Calculations with rev-vdW-DF2 in VASP 6.6.1 seek the biaxial strain in the (0001) plane at which the mean nearest-neighbour distance of GeBiSbS4 (R3m) equals 2.712 Å, within 0.001 Å. Runs can be made at -1, 0, +1 and +2 % only.

The search starts at 0 %. This gives 2.693 Å.
The result so far was too low. Since stretching a crystal usually moves its atoms apart, the next run used +2 %. It gave 2.711 Å.
This is within the tolerance, and the search ended.